**Sr2TiSnO6 (I4/m): the pressure required for a specified maximum zone-centre phonon frequency without LO shift**

The aim was to find the pressure at which the maximum zone-centre phonon frequency without LO shift of Sr2TiSnO6 (I4/m) reached 806.60 cm⁻¹ within 3.00 cm⁻¹. This was determined from PBE calculations in VASP. The grid of settings comprised 0, 2, 4, 6 and 8 GPa only.

At 6 GPa, the initial calculation yielded 792.77 cm⁻¹. A second run was needed to determine the direction, because the value was too low. At 4 GPa it gave 781.42 cm⁻¹.

A straight line through the last two runs reached the target at about 8.4 GPa. The nearest available setting was 8 GPa, which gave 805.34 cm⁻¹. With this result inside the tolerance, the search ended.